At which thickness of a film with (11-20) faces does the surface energy of NiPt (R-3m) reach 2.07 J/m², to within 0.01 J/m²? Calculations with SevenNet-0 in SevenNet 0.13.0 answer the question. The available runs cover 5.4, 6.7, 8 and 9.4 Å and nothing in between.

Starting from 9.4 Å, the calculation gives 1.98 J/m². The search began at one boundary of the settings, where the value proved too low. Moving to the only side left, it tries 6.7 Å and finds 2.04 J/m².

That step went the right way but not far enough, so the next run goes further, to 5.4 Å. It gives 2.07 J/m². This result falls inside the tolerance, and the search stops here.